At which pressure does the change in volume per atom of NbB2 (P6/mmm) reach -3.1 %, within 0.1 %? PET-OMAD-S calculations in UPET 0.3.1 answer this. Only 2, 4, 6 and 8 GPa are available as settings for the runs.

The search begins at 2 GPa, which gives -0.8 %. The run at the extreme setting returns a value above the target. This leaves settings on one side only, and the next candidate there is 6 GPa. It yields -2.4 %. Through the last two results, a straight line hits the target near 7.8 GPa. At 8 GPa, the nearest setting we can use, we get -3.1 %. That is close enough to the target -3.1 %, and the search ends. It takes three runs in total.